### Adjusting biaxial strain in the (11-20) plane to reach a target density in Ag (hcp)

At which biaxial strain in the (11-20) plane does Ag (hcp) have a density of 9.96 g/cm³, to within 0.01 g/cm³? Calculations with rVV10 in VASP 6.6.1 are used to answer this. The available settings are -1.5, -0.75, 0, +0.75 and +1.5 %, and runs at settings in between are not possible.

The search begins at 0 %, which gives 9.84 g/cm³. At present the value is too low. Physics tells us that stretching a crystal usually lowers its density, so -1.5 % comes next. Its result is 9.97 g/cm³. At -1.5 %, the result of 9.97 g/cm³ lies within the tolerance, so the search ends after two runs.